### Search for the pressure at which AlBiO3 (R3m) reaches a given band gap

Goal: a band gap of 3.81 eV for AlBiO3 (R3m), within 0.01 eV, by varying the pressure. All runs use HSE06@PBE in GPAW. The structures were relaxed beforehand with PBEsol. The available settings are 0, 2.5, 5 and 7.5 GPa. Runs at other settings are not possible.

Starting at 5 GPa, the result is 3.88 eV. The result lies above the target, and a single run gives no direction. The run at 2.5 GPa gives 3.95 eV. Drawing a straight line through the last two runs puts the target at about 7.5 GPa. The run at 7.5 GPa, nearest to it, gives 3.81 eV. Result at 7.5 GPa: 3.81 eV. This meets the target, and the search ends after three runs.